**Finding a target minimum optical phonon frequency among crystals of space group Cm**

Which of 11 crystals of space group Cm has a minimum optical phonon frequency of 34 cm⁻¹, within 2 cm⁻¹? I calculated the minimum optical phonon frequency with MACE-MPA-0 in MACE 0.3.16, one candidate at a time.

Values of the volume per atom from earlier calculations are available for all candidates. They are listed here.

```
candidate      volume per atom (Å³)
Ge3Pb                         27.47
AlGa3In2N6                    12.84
CaInAgSe3                     31.34
Mg2GeTe2O2                    21.39
VMn2BiO7                      12.87
Sc2GeSnO7                     13.81
BeCu3O4                       10.18
Sc3InO6                       12.69
Al12BiSb4AsP6                 24.38
Si3Ge9Sn4                     25.50
In2Cd3SiO8                    13.60
```

I relied on a trend seen in earlier results for crystals of space group Cm: where the volume per atom is larger, the minimum optical phonon frequency mostly falls. The first candidate is BeCu3O4, and its minimum optical phonon frequency comes out as 60 cm⁻¹. That is too high, so I turned next to a crystal with a larger volume per atom: Sc2GeSnO7, whose volume per atom is 13.81 Å³. It gives 35 cm⁻¹. I therefore take this crystal as the answer to the search, after two runs in total.